# Finding a suitable maximum zone-centre phonon frequency without LO shift among crystals of space group Pmm2

In this example we search 13 crystals of space group Pmm2 for one with a maximum zone-centre phonon frequency without LO shift of 361 cm⁻¹, within 20 cm⁻¹. Each candidate's maximum zone-centre phonon frequency without LO shift is calculated in turn with MACE-MPA-0 in MACE.

The table below lists the mean atomic mass of each candidate, which is already known.

```
candidate   mean atomic mass (u)
Mg2TiSnO6                     31
AlCuSn2O6                     42
Zr4Hf3Pb                     138
Al3BSb2As2                    61
AlGaIn2P4                     56
ZrTi6TaSi8                    49
NaLaSn2O6                     50
CaHf2PbO6                     70
NiIrSi2                       77
Cu5AgSn2                      83
SnPbTeS                      121
YGaIn2As4                     86
Sc3Al2GaN6                    29
```

In earlier results for crystals of space group Pmm2, the mean atomic mass and the maximum zone-centre phonon frequency without LO shift mostly move in opposite directions, with a higher mean atomic mass going with a lower maximum zone-centre phonon frequency without LO shift. This tells us which candidate to pick.

1. We begin with Cu5AgSn2, which gives a maximum zone-centre phonon frequency without LO shift of 187 cm⁻¹.
2. We are below the target, so we go to Al3BSb2As2, whose mean atomic mass is lower at 61 u. This gives 418 cm⁻¹.
3. Fitting a straight line to the last two results, we expect the target near a mean atomic mass of 66 u. We try CaHf2PbO6, the nearest remaining candidate at 70 u, and get 755 cm⁻¹.
4. This time the rule of thumb fails: CaHf2PbO6 is further from the target than before. So mean atomic mass is not all that counts, and we keep going. We are above the target, so we go to NiIrSi2, whose mean atomic mass is higher at 77 u. This gives 341 cm⁻¹.

This is close enough, so this crystal is our answer after four runs.